Among 11 crystals that contain molybdenum, I looked for one with a formation energy of 0.22 eV/atom, within 0.04 eV/atom, calculating the formation energy with PET-OMat-S in UPET for one candidate at a time. As a starting point, here are the mean nearest-neighbour distances of the candidates from earlier calculations.

| candidate | structure | mean nearest-neighbour distance (Å) |
|---|---|---|
| CoPtMo2 | I4/mmm | 2.6692 |
| Ti3MoN4 | Cmmm | 2.1153 |
| TiCo2Mo | Heusler | 2.5963 |
| AlCuMo2 | P4/mmm | 2.6293 |
| TaMoN2 | Pmm2 | 2.2080 |
| TiNbMoC2 | R3m | 2.1402 |
| AgMo3 | Cu3Au type | 2.8227 |
| HfWMo2N4 | P2/m | 2.1989 |
| MoBiN3 | P4mm | 1.9758 |
| Rh3Mo7 | P3m1 | 2.7088 |
| MnMoB8 | P2/m | 1.8323 |

The search was guided by a trend seen in earlier results for crystals that contain molybdenum, namely that a larger mean nearest-neighbour distance mostly comes with a higher formation energy. The search began with CoPtMo2, which gave -0.14 eV/atom. The result being too low, the next candidate was AgMo3, which has a larger mean nearest-neighbour distance (2.8227 Å). It gave 0.41 eV/atom. Joining the last two results by a straight line suggests a mean nearest-neighbour distance of about 2.7697 Å. I took Rh3Mo7 (2.7088 Å), the nearest of those left, and obtained 0.14 eV/atom. I regret that the search ended without finding a crystal that meets the requirement. By the rule that guided it and by the results obtained, the mean nearest-neighbour distance of the wanted crystal should fall between 2.7088 Å and 2.8227 Å. No untried candidate lies in that interval. Of all the crystals computed, Rh3Mo7 came closest, with 0.14 eV/atom.